It is to be determined at which strain along [1-100] under uniaxial stress a transverse strain of -0.36 % ± 0.07 % is obtained for Zn8Se3S5 (P3m1). Stillinger-Weber calculations are run in LAMMPS for this. No settings other than -2, -1, +1 and +2 % are accessible for the runs.

The first run is made at -2 %, and 0.68 % is obtained. It is known that a crystal that is stretched in one direction usually shrinks across it. With the current value too high, the search was therefore moved to -1 %, which gave 0.33 %.

The last two runs are joined by a straight line, which meets the target at about +1.0 %. The nearest setting, +1 %, gives -0.33 %. Since the tolerance is satisfied, the search stops at this point, after three runs.